Objective: the biaxial strain in the (001) plane at which NaTaO3 (cubic perovskite) has a density of 6.42 g/cm³, to within 0.02 g/cm³. Method: SevenNet-0 as implemented in SevenNet. Calculations are available only at the following settings: 0, +1, +2 and +3 %.

The search starts at +1 %, giving 6.52 g/cm³. The current value is too high. Since stretching a crystal usually lowers its density, the next run uses +2 % and gives 6.41 g/cm³. As this is within tolerance of the target value, no further runs are needed.